At what biaxial strain in the (111) plane does the electronic permittivity of C (diamond) reach 5.877, within 0.004? We answer this with PBE calculations in Quantum ESPRESSO. Calculations can only be run at the following settings: -1.5, -0.75, 0, +0.75 and +1.5 %.

The first run, at -1.5 %, gives 5.789. Starting from an extreme setting gave a value below the target. That leaves only the settings on one side, and -0.75 % comes next, at 5.805.

The change was in the right direction but too small, so the next run is at 0 %, giving 5.825. From the last two runs, a linear estimate gives roughly +1.95 %. The run at +1.5 %, the closest available, yields 5.879. Close enough to 5.877, so the search is complete.